**Screening crystals of space group I4/mmm for a target volume per atom**

The target is a volume per atom of 11.7 Å³, within 1.0 Å³, among 15 crystals of space group I4/mmm. We evaluate the candidates singly with PET-MAD-S 1.6 in UPET 0.3.1.

For every candidate, we know the mean atomic mass in advance, as the table shows.

```
candidate	mean atomic mass (u)
LaNi2Ge2	80
Na4LiH5	10
V4Au5	132
Cu2PdH2	47
Rb2MgF4	39
Y3AlN4	44
Nb2S5	49
AgSn2	115
Mg2ZnN2	28
Sn4PbSe5	108
Ta2Nb2Al10CuAg	62
YNi2Si2	52
BaS2	67
Ba3Sn2Te7	129
Ca3H2I4	70
```

Among crystals of space group I4/mmm, a higher mean atomic mass mostly goes with a larger volume per atom, according to earlier results. The search uses this to pick the next candidate.

Ba3Sn2Te7 comes first and gives 37.7 Å³.

Since the value lies above the target, we choose a lower mean atomic mass and calculate Mg2ZnN2 (28 u), which gives 11.9 Å³.

This crystal meets 11.7 Å³, and the search concludes.